Finding the biaxial strain in the (0001) plane that gives Al2GaInP4 (R3m) the band gap I want

The question is at which biaxial strain in the (0001) plane the band gap of Al2GaInP4 (R3m) reaches 1.59 eV, within 0.02 eV, and r2SCAN+D4 calculations in VASP are used to find it. Before these calculations, all structures had been relaxed with PBEsol. Runs are only possible at -3, -2, -1 and 0 %, so the answer has to come from one of those settings.

The first run, at -2 %, gives 1.28 eV.

The value is below the target. With only one run there is no way to know which direction helps, so a second calculation at 0 % follows and yields 1.58 eV. That meets the target within the tolerance, so we can stop here.